### Choosing the biaxial strain in the (0001) plane for a target mean nearest-neighbour distance in Zn2PCl (P3m1)

This section looks for the biaxial strain in the (0001) plane that brings the mean nearest-neighbour distance of Zn2PCl (P3m1) to 2.3220 Å within 0.0020 Å. Each run is a MACE-MPA-0+D3(BJ) calculation in MACE. You can pick from -3.6, -2.4, -1.2 and 0 %, and no other settings are possible for the runs.

The first setting is 0 %, which gives 2.3413 Å.

It helps to remember that stretching a crystal usually moves its atoms apart. Our value is too high, so -2.4 % is the next setting on the right side, and it gives 2.3213 Å.

This is within the tolerance of the target, so the search stops here.